The volume per atom of CsKCl2 (R-3m) should reach 33.39 Å³ within 0.40 Å³. The pressure is varied to find the point. Method: r2SCAN, program: VASP 6.6.1. The available settings are 0, 2, 4 and 6 GPa. No others can be run.

First setting 6 GPa. The value comes out as 29.36 Å³.

The value so far is too low. It is known that pressure lowers the volume per atom. So the next setting is 4 GPa. It gives 31.04 Å³.

The last two points on a straight line give about 1.2 GPa for the target. The run goes to 2 GPa, the nearest option, and gives 33.23 Å³.

This lies within the tolerance. The search ends.